The question is which of 9 crystals of space group P-4m2 has a bulk modulus of 52.6 GPa, within 0.7 GPa. Candidates were calculated one after another with PBE+D3 using SIESTA. The mean nearest-neighbour distance of each candidate, as known from earlier calculations, is listed in the following table.

| candidate | mean nearest-neighbour distance (Å) |
|---|---|
| AlInAs2 | 2.54 |
| Ga2AsP | 2.42 |
| HgCdTe2 | 2.81 |
| Ga2SbAs | 2.56 |
| GaInP2 | 2.45 |
| MgHgI4 | 2.82 |
| CdHgS2 | 2.53 |
| MgHgS2 | 2.48 |
| GaAlSb2 | 2.68 |

Earlier results for crystals of space group P-4m2 show that those with a larger mean nearest-neighbour distance mostly have a lower bulk modulus. This relation was used to guide the choice of candidates.

1. The first candidate is AlInAs2, whose bulk modulus was calculated as 62.4 GPa.
2. As the value exceeded the target, GaAlSb2, whose mean nearest-neighbour distance is larger at 2.68 Å, was calculated next and gave 52.5 GPa.

The result matches the target of 52.6 GPa, and the search among the crystals was ended.